The question: at which share of As replaced by Sb does the mean nearest-neighbour distance of InAs (zinc blende) reach 2.71 Å, within 0.01 Å? Calculations with PBEsol in VASP 6.6.1 answer it. Runs are available only at 0, 25, 50, 75 and 100 %.

The starting point is 100 %. There the value is 2.82 Å. The search starts at the edge of the range of settings. That first value is already too high. So every remaining candidate lies on one side. Next comes 75 %. The result is 2.73 Å. The last step helped but fell short. Going on to 50 % gives 2.70 Å. The target was 2.71 Å. This result lies within the tolerance, so we stop after three runs.